Goal: find the share of Rh replaced by Cu at which Rh (fcc) has a linear thermal expansion coefficient at 300 K of 7.7 ×10⁻⁶/K, within 0.3 ×10⁻⁶/K. We use PBEsol calculations in VASP. The data set covers 0, 25, 50, 75 and 100 % and no other settings.

Run 1 is at 25 %. The result is 9.4 ×10⁻⁶/K.

This is above the target, and the direction is not yet known. The next run is at 50 % and gives 10.7 ×10⁻⁶/K.

Going the other way, the next run is at 0 %. It gives 7.7 ×10⁻⁶/K.

The result is within the tolerance, so no further run is needed.